Screening crystals that contain gallium for a wanted band gap

Using GPAW with PBE+D3, candidates among 11 crystals that contain gallium are calculated one by one until one has a band gap of 0.577 eV, within 0.030 eV. Relaxation of the structures was done separately, with PBEsol, before the runs listed here.

Known mean atomic masses of the candidates:

```
candidate   structure  mean atomic mass (u)
AlGa3InAs5       Imm2                 72.56
GaIn2AsP2          Cc                 72.71
GaAlSb2          P3m1                 85.06
GaInN2         Pmc2_1                 53.14
GaInAsN          Pmm2                 68.37
GaInN2           P3m1                 53.14
GaInP2           P3m1                 61.62
Al4Ga4AsP7       P3m1                 42.41
Ga4Sn3Pb        I-42m                105.28
Al2Ga3Sb5          Cm                 87.19
GaIn3As2P2         Pm                 78.25
```

For crystals that contain gallium, earlier results link a higher mean atomic mass with a smaller band gap in most cases. Candidates are picked with this in mind. Starting with Al2Ga3Sb5, the band gap comes out at 0.391 eV. The result lies below the target. The next candidate therefore has a lower mean atomic mass: GaIn3As2P2, at 78.25 u, which gives 0.000 eV. The result for GaIn3As2P2 moved away from the target, against the rule of thumb. So the mean atomic mass is not all that counts. To bring the value up, GaInN2 (Pmc2_1) is chosen (mean atomic mass 53.14 u, lower). Result: 0.573 eV. Match found. The search ends with this crystal.